We look for the pressure at which BaAl2SnO6 (P4/mmm) has a mean nearest-neighbour distance of 1.972 Å (to within 0.002 Å), using LDA in SIESTA. Runs can be performed at 0, 4, 8 and 12 GPa, but not at any intermediate setting.

We start at 0 GPa, which gives 1.998 Å. Given that pressure usually brings the atoms closer together, we step from a result that is too high to 8 GPa. There we find 1.973 Å. The result falls within the tolerance, and no further runs are needed.